# Adjustment of strain along [001] under uniaxial stress to set the volume per atom of MnNi2Pt (Pmmm)

Calculations with PBE in Quantum ESPRESSO were used to find the strain along [001] under uniaxial stress giving MnNi2Pt (Pmmm) a volume per atom of 12.819 Å³, within 0.004 Å³. No runs were possible between or beyond the listed settings, which were -1, -0.5, 0, +0.5 and +1 %.

At 0 %, the first run gave 12.866 Å³. The value so far was too high. Since stretching a crystal usually gives it more volume, the next run used -1 %, which gave 12.819 Å³. The value lay within the tolerance, which ended the search.